For K2CoI4 (P2_1/m), we seek the biaxial strain in the (001) plane at which the volume per atom comes to 39.4 Å³ within 0.1 Å³, using PBEsol calculations in VASP. Calculations are available only at -0.8, 0, +0.8 and +1.6 %, so the answer must be chosen from these settings.

A first calculation at 0 % yields 39.0 Å³. Because stretching a crystal usually gives it more volume, a value that is too low calls for a move to +1.6 %. That setting gives 39.7 Å³.

A straight line through the last two runs reaches the target near +0.91 %. The nearest available setting, +0.8 %, gives 39.4 Å³. The target of 39.4 Å³ is thereby reached within the tolerance, after three runs in total.

All runs discussed so far are collected in the following table in chronological order.

| strain (%) | volume per atom (Å³) |
|---|---|
| 0 | 39.0 |
| 1.6 | 39.7 |
| 0.8 | 39.4 |